Searching among crystals of space group P1 for a target band gap

The question is which of 12 crystals of space group P1 reaches a band gap of 1.14 eV, to within 0.20 eV. Each candidate is calculated in turn using PBE in GPAW.

Earlier calculations give the following values of formation energy for the candidates.

```json
[
  {"candidate": "TeSe8", "formation energy (eV/atom)": 0.000},
  {"candidate": "CsSrCl3", "formation energy (eV/atom)": -2.348},
  {"candidate": "Zr2HfTiO8", "formation energy (eV/atom)": -3.329},
  {"candidate": "Si3GeN4O2", "formation energy (eV/atom)": -1.275},
  {"candidate": "NaAg3Ge2S6", "formation energy (eV/atom)": -0.381},
  {"candidate": "ZrHfSi2N4O2", "formation energy (eV/atom)": -1.686},
  {"candidate": "ScAgTeS", "formation energy (eV/atom)": -0.888},
  {"candidate": "MgW2P2O10", "formation energy (eV/atom)": -1.973},
  {"candidate": "Ta2Nb2As3P", "formation energy (eV/atom)": -0.707},
  {"candidate": "NbWMo2Si4Ge4", "formation energy (eV/atom)": -0.265},
  {"candidate": "Zn4Hg5Te6S3", "formation energy (eV/atom)": -0.313},
  {"candidate": "Al2Ga2Se3S3", "formation energy (eV/atom)": -0.784}
]
```

Among crystals of space group P1, a higher formation energy has mostly come with a smaller band gap in earlier results. The search used this to decide which candidate to try.

Starting with ZrHfSi2N4O2, the calculated band gap is 2.94 eV.

Too high, so a crystal with a higher formation energy is tried: Ta2Nb2As3P, at -0.707 eV/atom, which gives 0.00 eV.

A straight line through the last two results suggests a formation energy near -1.087 eV/atom. Of those remaining, Si3GeN4O2 (-1.275 eV/atom) is closest, and it gives 4.11 eV.

From a straight line through the last two results, the target should lie at a formation energy of about -0.865 eV/atom. ScAgTeS, at -0.888 eV/atom, is the nearest of those left and gives 1.19 eV.

The result matches the target of 1.14 eV within the tolerance, so this crystal is the one sought.